**Which strain along [110] under uniaxial stress gives YAgTe2 (P-42_1m) the volume per atom we want?**

For YAgTe2 (P-42_1m), the aim is a volume per atom of 28.307 Å³, within 0.030 Å³. The question is what strain along [110] under uniaxial stress gets there, and PBEsol calculations in VASP answer it. The calculations can only be run at a fixed set of settings: -2, -1, 0, +1 and +2 %.

To begin with, a calculation at 0 % yields 28.171 Å³. It is well established that stretching a crystal usually gives it more volume. Given that the current value is too low, +1 % is the natural next choice, and it yields 28.298 Å³. With that, the target of 28.307 Å³ is met within the tolerance after two runs.